The aim is to locate the share of As replaced by N for which the volume per atom of BAs (wurtzite) comes to 5.798 Å³ within 0.400 Å³, using GFN1-xTB in tblite 0.8.0. The choice is restricted to 0, 33.3, 50, 83.3 and 100 %, since those are the only settings at which runs can be made.

The search begins at 50 %, which gives 9.289 Å³.

The result lies above the target, and a second run at 0 % is needed to see which way the value moves. It comes out at 13.063 Å³.

From a straight line through the last two runs, the target should be met at around 96 %. The closest setting is 100 %, and it gives 5.907 Å³.

That falls within the tolerance, so no further runs are needed.

All of the runs mentioned so far are collected below, in the order in which they were made.

```
share replaced (%)	volume per atom (Å³)
50	9.289
0	13.063
100	5.907
```